**Matching a target volume per atom across crystals of space group I4_1/amd**

The goal is a volume per atom of 11.185 Å³, within 0.500 Å³, among 13 crystals of space group I4_1/amd. We calculate candidates one by one with LDA in CP2K. For each candidate we already know the mean atomic mass, as listed below.

| candidate | mean atomic mass (u) |
|---|---|
| CaO2 | 24 |
| NaBiTe2 | 122 |
| YVO4 | 34 |
| ScAsO4 | 31 |
| ZrS2 | 52 |
| TiO2 | 27 |
| SnO2 | 50 |
| Ti2N | 37 |
| CaSi2 | 32 |
| YSbO4 | 46 |
| GeO2 | 35 |
| ScAlN2 | 25 |
| YGaN2 | 47 |

For crystals of space group I4_1/amd, earlier results link a higher mean atomic mass to a larger volume per atom in most cases, and we pick candidates accordingly.

1. Our first calculation, for SnO2, yields 13.290 Å³.
2. This is too high, so we move to a crystal with a lower mean atomic mass: Ti2N, with 37 u. It gives 12.045 Å³.
3. Fitting a straight line to the last two results gives about 28 u for the mean atomic mass. The closest candidate left is TiO2 (27 u), which yields 11.029 Å³.

The search therefore ends with this crystal as the one we are looking for.